## Mean nearest-neighbour distance of Hf4Co7Ge6 (Im-3m) as a function of shear strain between [110] and [001]

At which shear strain between [110] and [001] does the mean nearest-neighbour distance of Hf4Co7Ge6 (Im-3m) reach 2.483 Å, within 0.001 Å? Calculations with SevenNet-l3i5 in SevenNet 0.13.0 answer this. The data set covers 0, +1.5, +3 and +4.5 % and no other settings.

The first run, at 0 %, gives 2.513 Å. At the end setting of the first run, the value was too high. So the search can only move one way. +3 % comes next, with a result of 2.493 Å. A straight line through the last two runs reaches the target at about +4.5 %. The nearest available setting is +4.5 %. It gives 2.483 Å. This is within the tolerance. The search ends here.